At which pressure does Ge5SnN8 (R-3m) reach a density of 6.907 g/cm³, within 0.020 g/cm³? We determine this by PET-MAD-S 1.6 calculations with UPET. The runs can only be carried out at the following settings: 0, 2, 4 and 8 GPa.

We start at 0 GPa and obtain 6.733 g/cm³. Known from physics: pressure raises the density. With the current value too low, the search moves to 2 GPa and obtains 6.794 g/cm³.

The last two runs, joined by a straight line, point to roughly 5.7 GPa. At 4 GPa, the nearest setting available, the result is 6.853 g/cm³. Since the last step moved toward the target but fell short, we continue in the same direction to 8 GPa, which yields 6.965 g/cm³. Since 4 GPa and 8 GPa are adjacent settings and their results lie on opposite sides of the target of 6.907 g/cm³, the search cannot go further. Neither is close enough. Of the two, 4 GPa comes nearer, giving 6.853 g/cm³. Drawing a straight line between the two results, the target would lie at about 5.9 GPa.

For reference, all runs are collected in the following table in the order they were carried out.

| pressure (GPa) | density (g/cm³) |
|---|---|
| 0 | 6.733 |
| 2 | 6.794 |
| 4 | 6.853 |
| 8 | 6.965 |